The density of HgTe (zinc blende) as a function of share of Hg replaced by Cd: locating the target

For HgTe (zinc blende), we are looking for the share of Hg replaced by Cd that gives a density of 7.565 g/cm³ within 0.100 g/cm³. Each run is a Stillinger-Weber calculation in LAMMPS 22 Jul 2025. Runs are only possible at 0, 25, 50, 75 and 100 %.

At 0 %, the starting point, the result is 8.086 g/cm³. A value that is too high from the very end of the range narrows things down to one side. Our next run therefore used 50 %, and it returned 6.971 g/cm³. A straight line through the last two runs reaches the target at about 23 %. The nearest setting we can use is 25 %, which gives 7.527 g/cm³. We are now within the tolerance of the target, so no further runs are needed. In total the search took three runs.